We search 11 crystals that contain zirconium for one with a band gap of 2.9 eV, within 0.1 eV, and calculate each candidate in turn with LDA in SIESTA. We relax the crystal structures with r2SCAN before these calculations.

Below, each candidate comes with its known mean atomic mass.

| candidate | mean atomic mass (u) |
|---|---|
| ZrSiC2 (P3m1) | 35.8 |
| MgZrAl2O6 (R32) | 26.5 |
| Zr2CoNi3Si4 (C222) | 53.0 |
| ZrTiO4 (Pc) | 33.8 |
| ZrAl2PbO6 (R32) | 44.8 |
| ZrHfNb2O8 (P2) | 48.6 |
| ZrS2 (Fd-3m) | 51.8 |
| YZrN2 (R-3m) | 52.0 |
| ZrGe2SnO6 (Fm-3m) | 45.1 |
| ZrAl4C4 (P-3m1) | 27.5 |
| ZrSnO4 (Pnc2) | 45.7 |

For crystals that contain zirconium, earlier results link a higher mean atomic mass to a smaller band gap in most cases, and we pick candidates accordingly.

1. Our first calculation, for MgZrAl2O6, yields 3.7 eV.
2. Since the value is too high, we try ZrTiO4, which has a higher mean atomic mass (33.8 u). It gives 2.9 eV.

This is the crystal we look for, and no further candidates are needed.